Selection of a crystal with a target Debye temperature from crystals of space group Pm

Among 11 crystals of space group Pm, the one with a Debye temperature of 166.8 K, within 20.0 K, was sought. The Debye temperature was calculated for one candidate at a time with PET-OMat-S in UPET 0.3.1. Earlier calculations have provided the volume per atom for each candidate. These values are given below.

```
candidate,volume per atom (Å³)
AlGaB2N4,8.6
Ti3CoNi4Si4,12.7
Mg2CdCuO4,13.2
AlGa3BiAs3,26.1
Mg4Cd4Te5Se3,32.6
Al3Ga3In2N8,12.3
Fe3Co4Pd,11.9
Al2Ga4P3N3,15.7
Cd3Ni3S4,20.3
ZrHf2N4,16.1
AlGa5Sb3As2P,26.3
```

In the search, use was made of the tendency, seen in earlier results for crystals of space group Pm, of a larger volume per atom to go mostly with a lower Debye temperature. A value of 497.3 K was obtained for the first candidate, Al2Ga4P3N3. Too high a result led to the choice of a crystal with a larger volume per atom, namely AlGa5Sb3As2P (26.3 Å³), which yielded 291.8 K. The target having been exceeded, Mg4Cd4Te5Se3 was chosen for its larger volume per atom of 32.6 Å³. Its calculation gave 180.8 K. Since the result corresponds to the target of 166.8 K, this crystal was taken as the one sought.